## Searching among crystals that contain iron for a crystal with a chosen mean nearest-neighbour distance

Target for this search: a mean nearest-neighbour distance of 1.9259 Å, within 0.0300 Å, among 9 crystals that contain iron. Candidates are calculated in turn with PBEsol in VASP. Below, each candidate is listed with its known mean atomic mass.

```
candidate                  mean atomic mass (u)
FeCuO2 (C2/m)                             37.85
FeSi (P6_3/mmc)                           41.97
Ta4FeS8 (F-43m)                           79.70
Fe2CoNi3Pt2 (Pmm2)                        92.11
NdFeS3 (cubic perovskite)                 59.25
FeNiB2 (P2/c)                             34.04
ScHf5FeSb2 (Amm2)                        137.42
MnFePdPt (Pmm2)                          103.07
Fe2NiCu2 (Immm)                           59.50
```

Among crystals that contain iron, a higher mean atomic mass has mostly gone with a larger mean nearest-neighbour distance in earlier results, and the choice here follows this.

1. Starting with FeSi, the calculation gives 2.2450 Å.
2. Since the result is too high, FeNiB2 is chosen next for its lower mean atomic mass of 34.04 u, and it gives 1.9265 Å.

The target is reached with FeNiB2, at 1.9265 Å. In total, two runs were needed.